At which biaxial strain in the (0001) plane does the density of MgZnO2 (R3m) come to 4.18 g/cm³, within 0.01 g/cm³? This is determined here by calculations with rigid-ion Morse, carried out in LAMMPS. Runs can be performed at 0, +0.8, +1.6 and +2.4 %, and at no settings in between.

The search begins at +2.4 %, with a result of 4.14 g/cm³. At this point the result is too low. It is known that stretching a crystal usually lowers its density. This points the search toward +0.8 %, where the value is 4.21 g/cm³. A straight line through the last two runs reaches the target at about +1.49 %. The nearest available setting is +1.6 %, which gives 4.18 g/cm³. This is within the tolerance of the target, so the search ends here.